# Searching crystals of space group P6_3/mmc for a wanted Debye temperature

Using SevenNet with SevenNet-0, we calculate the Debye temperature of 12 crystals of space group P6_3/mmc one at a time until one comes within 7.0 K of 194.9 K.

Each candidate's mean atomic mass is known in advance, as the following table shows.

```
candidate  mean atomic mass (u)
Zr2InC                     77.3
Zr2TlC                     99.7
NaFeSn                     65.8
Al                         27.0
Pb3BPO3                    88.9
Zr2GaC                     66.0
TiNi2Sb                    71.8
Mg4ScAlO7                  21.6
Zr2AlC                     55.4
Ni2AuSn3                  111.7
TiMo2N                     63.4
LiTaO2                     55.0
```

Among crystals of space group P6_3/mmc, earlier results indicate that the mean atomic mass and the Debye temperature tend to move in opposite directions. This is used to guide the choice. The search opens with Pb3BPO3, and its Debye temperature is 203.1 K. Too high, so a higher mean atomic mass is called for. The next choice is Zr2TlC, at 99.7 u, and it yields 265.0 K. Contrary to expectation, Zr2TlC takes us further from the target. The mean atomic mass is evidently not the whole story, and the search continues. With the result above the target, we try Ni2AuSn3, whose mean atomic mass of 111.7 u is higher. Its result is 193.7 K. That settles it: this is the crystal the search set out to find.